Using SevenNet-l3i5 in SevenNet, the density is calculated for one candidate after another, in order to find which of 14 crystals that contain tantalum reaches 12.562 g/cm³ within 0.300 g/cm³. The following table gives the mean atomic mass of all candidates, as known beforehand.

\begin{tabular}{lrr}
\hline
candidate & structure & mean atomic mass (u) \\
\hline
Ta2NbPSe10 & Pmm2 & 91.1 \\
TiTa2Co9 & P-3m1 & 78.3 \\
TaNbIr4Mo2Si4 & Pm & 112.2 \\
Ta2NbN3 & R32 & 82.8 \\
TaVN2 & P-6m2 & 65.0 \\
HfTa3O8 & C2/m & 70.8 \\
TaRe & Cmmm & 183.6 \\
TaVCN & R3m & 64.5 \\
Ta2GeC & P3m1 & 111.6 \\
Ta3WC4 & C2/m & 96.8 \\
Ba2TiTaO6 & Fm-3m & 59.9 \\
TaVSe5 & I4mm & 89.5 \\
TaNbN & P3m1 & 96.0 \\
TaNbV2P4 & Cm & 62.5 \\
\hline
\end{tabular}

Since earlier results for crystals that contain tantalum show that a higher mean atomic mass mostly accompanies a higher density, this relation serves as a guide in choosing among the candidates.

The first candidate is Ba2TiTaO6, whose density comes out as 7.246 g/cm³.

Since the value is too low, a candidate with a higher mean atomic mass is chosen, namely Ta2GeC (111.6 u). The calculation gives 11.104 g/cm³.

The value is too low. Taking TaNbIr4Mo2Si4 next, whose mean atomic mass is 112.2 u and thus higher, gives 12.626 g/cm³.

This lies within the tolerance, and the crystal is accordingly the one sought.